At which pressure does the mean nearest-neighbour distance of GaAs (NiAs type) come to 2.6282 Å, within 0.0060 Å? We answer this with SevenNet-l3i5 calculations in SevenNet 0.13.0. The workflow supports runs at 0, 4, 8 and 12 GPa and at no other settings.

Our first run is at 0 GPa and gives 2.7106 Å. The value so far is too high. Since pressure usually brings the atoms closer together, the next setting to try is 8 GPa, which gave 2.6257 Å. This is close enough to the target of 2.6282 Å, and the search ends after two runs.